Which of 11 crystals of space group Pmma has a density of 15.70 g/cm³, within 0.40 g/cm³? We calculate the density for one candidate at a time, with SevenNet-l3i5 in SevenNet. The mean atomic mass needs no new calculation. The table shows it for each candidate.

| candidate | mean atomic mass (u) |
|---|---|
| CuW | 123.69 |
| Pt2SiGe | 122.72 |
| TiSiO4 | 23.32 |
| PtMo | 145.52 |
| SiSn | 73.40 |
| TaNbP2 | 83.95 |
| Li2BiSbTe4 | 106.88 |
| LaHfNO2 | 72.68 |
| LaZrNO2 | 55.23 |
| LaTiNO2 | 46.56 |
| Li2BiSbO4 | 51.08 |

We draw on earlier results for crystals of space group Pmma. In these, a higher mean atomic mass mostly means a higher density. That steers the choice.

1. The first candidate is LaHfNO2. Its density comes out as 8.43 g/cm³.
2. The value falls short. We choose CuW, whose mean atomic mass of 123.69 u is higher. The calculation yields 14.79 g/cm³.
3. We need a higher value, so we move to a higher mean atomic mass. PtMo has 145.52 u and gives 15.63 g/cm³.

So this crystal is the one we want. The search ends.